Target: a minimum optical phonon frequency of 71 cm⁻¹, within 5 cm⁻¹. Candidates: 14 crystals of space group P-4m2. Method: PET-OMAD-S in UPET 0.3.1, one calculation at a time. Each candidate has a known bulk modulus from earlier work. The values are these:

<table>
<tr><th>candidate</th><th>bulk modulus (GPa)</th></tr>
<tr><td>ZnBeS2</td><td>84.03</td></tr>
<tr><td>In3CuSb2S2</td><td>52.77</td></tr>
<tr><td>MgCdTe2</td><td>37.70</td></tr>
<tr><td>Zn4Te3Se</td><td>50.93</td></tr>
<tr><td>Na2LiInP2</td><td>38.98</td></tr>
<tr><td>AlIn3Sb4</td><td>42.97</td></tr>
<tr><td>Si3Sn</td><td>71.18</td></tr>
<tr><td>Si3C</td><td>128.87</td></tr>
<tr><td>Ga4AsP3</td><td>74.35</td></tr>
<tr><td>La2ZnAgSb4</td><td>63.03</td></tr>
<tr><td>In4AsP3</td><td>62.33</td></tr>
<tr><td>GaInSb2</td><td>42.62</td></tr>
<tr><td>In3AgAs2Se2</td><td>52.38</td></tr>
<tr><td>ScInN2</td><td>136.44</td></tr>
</table>

The choice rests on earlier results for crystals of space group P-4m2. In these, the bulk modulus and the minimum optical phonon frequency mostly rise together.

Start with Si3C. Result: 211 cm⁻¹. The result is above the target. So the next pick is Zn4Te3Se, with a lower bulk modulus of 50.93 GPa. It gives 47 cm⁻¹. Draw a straight line through the last two results. The target falls at a bulk modulus of roughly 62.34 GPa. Next: In4AsP3, with 62.33 GPa. It gives 52 cm⁻¹. The result is below the target. So the next pick is Ga4AsP3, with a higher bulk modulus of 74.35 GPa. It gives 72 cm⁻¹. The tolerance is met, so this is the crystal we wanted.